## The Fermi velocity across crystals of two elements and the choice of a candidate

The task is to identify, among 10 crystals of two elements, a crystal whose Fermi velocity equals 7.808 ×10⁵ m/s within 0.300 ×10⁵ m/s. Calculations are performed with PBE in the unnamed plane-wave code for one candidate at a time. The table below gives, for each candidate, the volume per atom obtained in earlier calculations.

| candidate | structure | volume per atom (Å³) |
|---|---|---|
| FeSi | rock salt | 13.1 |
| NbC | rock salt | 11.3 |
| AlFe3 | Fm-3m | 11.8 |
| Pd2Rh | CdI2 type | 14.9 |
| InCd | WC type | 25.7 |
| FeNi2 | I4/mmm | 11.2 |
| FePd3 | Pmmm | 14.7 |
| AlRh | P3m1 | 14.5 |
| Mg2Pd | antifluorite | 21.1 |
| LuGa3 | Cu3Au type | 18.7 |

Among crystals of two elements, a larger volume per atom has in earlier results mostly gone together with a higher Fermi velocity. The search uses this to decide which candidate to try. We begin with AlRh, and the calculation gives 4.634 ×10⁵ m/s. The result is below the target, so we continue with Mg2Pd, a candidate with a larger volume per atom (21.1 Å³), and obtain 10.058 ×10⁵ m/s. The straight line through the last two results hits the target near 18.4 Å³ in volume per atom. Of the crystals left, LuGa3 is nearest, with 18.7 Å³. It comes out at 8.028 ×10⁵ m/s. With this value inside the tolerance, the crystal sought has been found, and the search ends after three runs.